The target is a density of 8.630 g/cm³, with a tolerance of 0.300 g/cm³, and the candidates are 10 crystals that contain fluorine. Their density is calculated one by one with PBE in VASP 6.6.1.

Each candidate's mean atomic mass is known from the outset and is listed below.

| candidate | structure | mean atomic mass (u) |
|---|---|---|
| As2F | I4/mcm | 56.28 |
| TaMn2F2 | I4/mmm | 65.76 |
| LiF | I4cm | 12.97 |
| Na3SF | P2_1 | 24.01 |
| Y3F2 | Pmmm | 60.94 |
| TaF3 | P4/mmm | 59.49 |
| Hf6F | P1 | 155.71 |
| TiCl2F | Cmm2 | 34.44 |
| Be3CdF2 | P6/mmm | 29.57 |
| Sc2NF3 | P-6m2 | 26.82 |

The choice was guided by a trend seen in earlier results for crystals that contain fluorine, namely that a higher mean atomic mass mostly comes with a higher density. Starting with Sc2NF3, the calculated density is 4.108 g/cm³. Since the result lies below the target, the next candidate should have a higher mean atomic mass. This is TaMn2F2, with 65.76 u, and its calculation gives 8.610 g/cm³. Since this lies within the tolerance, the crystal in question is the one sought, and the search stops after two runs.